## Finding the share of Al replaced by Sc at which AlN (P4_2/mnm) reaches a given maximum zone-centre vibration frequency

In this exercise we look for the share of Al replaced by Sc at which AlN (P4_2/mnm) has a maximum zone-centre vibration frequency of 875 cm⁻¹, within 7 cm⁻¹. The calculations are done with HISS in the unnamed code. Only the settings 0, 25, 50, 75 and 100 % are open to calculation, so the search proceeds over this list alone.

Starting at 50 %, we find 827 cm⁻¹. That lies too low, but with only one result we cannot yet tell which way to move. A second run at 0 % gives 871 cm⁻¹. The result lies within the tolerance, and the search for 875 cm⁻¹ is complete after two runs.